## Locating the strain along [001] under uniaxial stress that yields a desired density for Zr4HfN5 (I4/m)

The aim is a density of 8.51 g/cm³ (tolerance 0.01 g/cm³) for Zr4HfN5 (I4/m), to be reached by varying the strain along [001] under uniaxial stress. Calculations use PET-MAD-S 1.6 in UPET 0.3.1. No setting other than -1.5, -1, -0.5 and 0 % can be sampled.

A first calculation at 0 % returns 8.45 g/cm³. -1 % is chosen next because the value is too low and stretching a crystal usually lowers its density. This run gives 8.51 g/cm³. The search is complete after two runs, since this value matches the target within the tolerance.